This record follows a search through 12 indium-doped crystals for a change in volume per atom of 1.712 %, within 0.100 %. Each candidate is calculated in turn with PBEsol, using the unnamed code.

The table below lists the distance to the site's neighbours of each candidate, taken from earlier calculations.

| candidate | crystal structure | defect | mean distance to neighbours (Å) |
|---|---|---|---|
| Zn3Ga2Se6 | R3 | In-doped, cell of 33 atoms | 2.6017 |
| CaGe2O5 | P-1 | In-doped, cell of 32 atoms | 2.1235 |
| Ge2N2O | Cmc2_1 | In-doped, cell of 40 atoms | 2.0648 |
| MgTi2O5 | Cmcm | In-doped, cell of 48 atoms | 2.1404 |
| Mg2Zn3S5 | R3m | In-doped, cell of 40 atoms | 2.5741 |
| LaAlNi4 | P-6m2 | In-doped, cell of 36 atoms | 2.5312 |
| Si3C | Pm | In-doped, cell of 24 atoms | 2.2584 |
| NiPt3Si3Ge | Pm | In-doped, cell of 32 atoms | 2.7160 |
| BiFeO3 | R3c | In-doped, cell of 40 atoms | 2.1494 |
| AlGa3O6 | Cm | In-doped, cell of 30 atoms | 2.0141 |
| CdSnAs2 | I-42d | In-doped, cell of 32 atoms | 2.6688 |
| MgZnCd2TeS3 | Pm | In-doped, cell of 32 atoms | 2.6579 |

Earlier results for indium-doped crystals show that those with a larger distance to the site's neighbours mostly have a smaller change in volume per atom. This guides the choice of the next candidate. The first candidate is In-doped BiFeO3, whose change in volume per atom comes out at 2.707 %. The value is too high, which points to a larger distance to the site's neighbours. The next choice, In-doped Si3C at 2.2584 Å, yields 3.679 %. In-doped Si3C moves the result away from the target, against what its distance to the site's neighbours would suggest. The search continues with this in mind. Since the result exceeds the target, the next choice is In-doped NiPt3Si3Ge, whose distance to the site's neighbours of 2.7160 Å is larger. It yields 1.761 %. So this is the crystal that was looked for, and no further candidates need to be checked.